Among 8 crystals with the zinc-blende structure that contain silicon, a crystal with a density of 9.8 g/cm³ (tolerance 0.1 g/cm³) is sought. Each candidate is calculated separately with LDA in SIESTA 5.4.2.

The mean atomic mass of each candidate is already known and is listed below.

```json
[
  {"candidate": "PtSi", "mean atomic mass (u)": 111.58},
  {"candidate": "InSi", "mean atomic mass (u)": 71.45},
  {"candidate": "SiSn", "mean atomic mass (u)": 73.40},
  {"candidate": "MnSi", "mean atomic mass (u)": 41.51},
  {"candidate": "GaSi", "mean atomic mass (u)": 48.90},
  {"candidate": "SiGe", "mean atomic mass (u)": 50.36},
  {"candidate": "SiC", "mean atomic mass (u)": 20.05},
  {"candidate": "NiSi", "mean atomic mass (u)": 43.39}
]
```

For crystals with the zinc-blende structure that contain silicon, earlier results indicate that mean atomic mass and density mostly rise together: a higher mean atomic mass goes with a higher density. This relation is used to select candidates.

1. Run 1, InSi: 4.4 g/cm³.
2. Below target. Selecting a higher mean atomic mass: PtSi, mean atomic mass 111.58 u, result 9.7 g/cm³.

This crystal is the one sought, and the search ends.